This section looks among 13 crystals of three elements for one whose longitudinal speed of sound lies within 0.2 km/s of 8.7 km/s. Each candidate was calculated in turn with PBE in the unnamed plane-wave code.

The search draws on the known mean atomic mass of each candidate, given in this table.

| candidate | structure | mean atomic mass (u) |
|---|---|---|
| In6SbAs5 | Pm | 99 |
| NbRuO4 | Cmmm | 43 |
| LaAl3O6 | R3 | 32 |
| NiPtW2 | Pmmm | 155 |
| Sc2Si2O7 | C2/m | 23 |
| ZrGeO4 | Cmmm | 38 |
| Zr2HfN3 | P2/m | 67 |
| ZrPtSi | half-Heusler | 105 |
| Li2SnF6 | P-31m | 27 |
| Zn2RhRu | Heusler | 84 |
| ZnCd3Se4 | P-43m | 90 |
| GaAlP2 | P-4m2 | 40 |
| LiYTe2 | R3m | 88 |

For crystals of three elements, earlier results indicate that the longitudinal speed of sound is mostly lower where the mean atomic mass is higher. I chose the candidates accordingly.

1. A first calculation for NbRuO4 gave 7.3 km/s.
2. As the result was below the target, the next candidate needed a lower mean atomic mass. Sc2Si2O7, with 23 u, gave 8.8 km/s.

That places the crystal within the tolerance, and the search among the candidates ended there.